The task is to pick, from 10 crystals of space group P4/mmm, one with a volume per atom of 14.066 Å³, allowing 0.200 Å³ either way. The volume per atom of each candidate is calculated with WC in SIESTA 5.4.2, one at a time.

To guide the search, we can use the mean atomic mass of each candidate, which is already known and given in the table.

\begin{tabular}{lr}
\hline
candidate & mean atomic mass (u) \\
\hline
Sr2TiVO6 & 37 \\
LaNbPb2O6 & 74 \\
Sr2TiNbO6 & 41 \\
Rb2AgSbI6 & 116 \\
AgAu & 152 \\
Sr2ZrHfO6 & 54 \\
Sr2TiTaO6 & 50 \\
Ba2ZrSnO6 & 58 \\
La2GePbO6 & 65 \\
Sr2NbSnO6 & 48 \\
\hline
\end{tabular}

For crystals of space group P4/mmm, earlier results show that the mean atomic mass and the volume per atom mostly rise together, so that a higher mean atomic mass goes with a larger volume per atom. We used this trend to pick the next candidate. We begin the search with La2GePbO6 and obtain a volume per atom of 14.502 Å³. That lies above the target, so we move to Ba2ZrSnO6, which has a lower mean atomic mass of 58 u. The calculation gives 14.452 Å³. That is too high. The next candidate should have a lower mean atomic mass, so we choose Sr2ZrHfO6, with 54 u, and obtain 14.011 Å³. With 14.011 Å³, Sr2ZrHfO6 is a crystal that meets the target. That took three runs.